Searching crystals of space group P-4m2 that contain carbon for a target elastic constant C13

The aim is to find, among 15 crystals of space group P-4m2 that contain carbon, one whose elastic constant C13 is 103.62 GPa within 3.00 GPa. Candidates are done one at a time, with MACE-MPA-0 in MACE 0.3.16.

The table below gives the mean nearest-neighbour distance of each candidate, taken from earlier calculations.

```
candidate    mean nearest-neighbour distance (Å)
NbSnC2                                    2.1460
TaSnC2                                    2.1294
Mg2Co3Cu3C2                               2.0645
Mg2Fe3Co3C2                               2.0555
VWC2                                      1.9556
Mn3In2Ru3C2                               2.1869
TaSiC2                                    1.9473
NbSiC2                                    1.9414
Nb3Ga2Fe3C2                               2.1499
ScZnAlC2                                  2.2256
ScInCdC2                                  2.4199
Mn3Ga2Fe3C2                               2.0591
MoSiC2                                    1.9220
ScZnInC2                                  2.2706
ZrSnC2                                    2.1910
```

Earlier results for crystals of space group P-4m2 that contain carbon show that a larger mean nearest-neighbour distance mostly goes with a lower elastic constant C13. This guides the choice among the candidates.

The first candidate is Mg2Co3Cu3C2. Its elastic constant C13 comes out at 99.89 GPa. The result is below the target, so a crystal with a smaller mean nearest-neighbour distance comes next. This is Mg2Fe3Co3C2, with 2.0555 Å. Its result is 102.44 GPa. This crystal meets the target of 103.62 GPa. The search stops here.